The search concerns Si3Ge3N8 (P-6): which biaxial strain in the (0001) plane gives a minimum direct gap of 3.07 eV, within 0.04 eV? It is carried out with PBE in GPAW. Relaxation of the structures was done earlier, with PBEsol, a different method. Calculations are possible at -2, -1, 0, +1 and +2 % and at no other setting.

A first run at 0 % gives 3.28 eV. Too high. Since one run does not show which way to go, −2 % is tried next and gives 3.55 eV. A linear estimate from the last two runs puts the target near +1.6 %. The closest setting available is +2 %, which gives 2.80 eV. A straight line through the two latest results meets the target at about +0.6 %. The setting +1 % is taken as nearest and gives 3.06 eV. At +1 % the result, 3.06 eV, meets the target. The search stops here.